The question addressed by these PBEsol calculations in GPAW is at which share of As replaced by P the volume per atom of AlInAs2 (P-4m2) equals 25.3 Å³, within a tolerance of 0.1 Å³. Runs can be performed at 0, 25, 50, 75 and 100 %, and at no settings in between.

The first run, at 50 %, gives 24.0 Å³. The result falls short of the target, and one run is not enough to tell which way to go. At 75 %, the second run yields 23.3 Å³. A straight line through the last two runs reaches the target at about 4 %. The nearest available setting is 0 %, which gives 25.3 Å³. This meets the target of 25.3 Å³ within the tolerance, so the search stops after three runs.